**Pressure as a control parameter for the mean nearest-neighbour distance of Pt (fcc)**

Aim of this experiment: find the pressure that brings the mean nearest-neighbour distance of Pt (fcc) to 2.765 Å (tolerance 0.001 Å). Method: PBEsol, as implemented in GPAW. The runs can only be carried out at the following settings: 0, 1.5, 3, 4.5 and 6 GPa.

Run 1 is made at 0 GPa. Result: 2.771 Å. Known from physics: pressure usually brings the atoms closer together. With the current value too high, the search moves to 3 GPa and obtains 2.761 Å. The last two runs, joined by a straight line, point to roughly 1.8 GPa. At 1.5 GPa, the nearest setting available, the result is 2.766 Å. That is close enough to the target, and no further run is needed.